Our task is to find the pressure for which the mean nearest-neighbour distance of MgTi2NiO6 (R3) comes to 1.9261 Å, allowing a deviation of 0.0010 Å. The calculations are done with rigid-ion Morse in LAMMPS. The available settings are 0, 2.5, 5 and 7.5 GPa. Any answer therefore has to be one of these values.

We begin at 5 GPa and obtain 1.9128 Å. The result so far is too low. Since pressure usually brings the atoms closer together, the next setting should lie on the side that corrects this, so we ran 0 GPa, which gave 1.9267 Å. This meets the target within the tolerance, and the search stops here. All together, two runs were made.